The aim is the share of N replaced by P giving NaNO2 (Imm2) a mean nearest-neighbour distance of 1.6166 Å, within 0.0100 Å, found by PBEsol calculations in VASP. The computed data cover only the settings 0, 33.3, 66.7 and 100 %.

The first run, at 100 %, gives 1.7640 Å. With the first run at the end of the range already too high, the remaining candidates lie on one side. Of these, 33.3 % comes next and gives 1.6114 Å.

The target of 1.6166 Å is thus met within the tolerance. Interpolation between the runs places the exact value of 1.6166 Å at about 35.6 %.